For CdS (zinc blende), we look for the thickness of a film with (110) faces that gives an electron affinity of 4.70 eV within 0.04 eV, using vdW-DF-cx calculations in Quantum ESPRESSO. A relaxation with PBE precedes these calculations and fixes the structures. We restrict the calculations to the settings 4.2, 8.4, 12.6 and 16.8 Å, since the setup admits no others.

We begin with a run at 4.2 Å. It gives 4.05 eV. With the first setting at the edge of the range and its value too low, the search has only one direction to go. It proceeds to 8.4 Å, which gives 4.50 eV. The last step goes the right way but not far enough, so we continue to 12.6 Å. It gives 4.68 eV. With this result inside the tolerance around the target of 4.70 eV, the search concludes after three runs.